We want the strain along [001] under uniaxial stress at which the volume per atom of W3MoTe8 (Imm2) reaches 26.420 Å³, within 0.020 Å³, and we find it with rev-vdW-DF2 calculations in CP2K. The runs are limited to -2.25, -1.5, -0.75 and 0 %, and nothing in between.

We start at 0 % and get 26.542 Å³.

Right now we are too high. Here the physics helps: stretching a crystal usually gives it more volume. That points us to -0.75 %, which gives 26.426 Å³. This one lands close enough to 26.420 Å³, inside the tolerance, and the search ends.